# Adjustment of pressure toward a set mean nearest-neighbour distance for ZrGeO4 (I4_1/a)

The aim was to find the pressure at which the mean nearest-neighbour distance of ZrGeO4 (I4_1/a) reached 1.813 Å, within 0.001 Å. Calculations with LDA in GPAW 26.7.0 were used. Runs were possible only at 0, 5, 10 and 15 GPa.

The search started at 0 GPa, which gave 1.835 Å. The last value came out too high. As pressure usually brings the atoms closer together, the appropriate side was clear, and 5 GPa produced 1.827 Å. A straight line through the two latest runs gave about 13.8 GPa for the target, so the next run was at 15 GPa, the closest available. It gave 1.813 Å. The tolerance was met at this point, and the search for 1.813 Å was complete.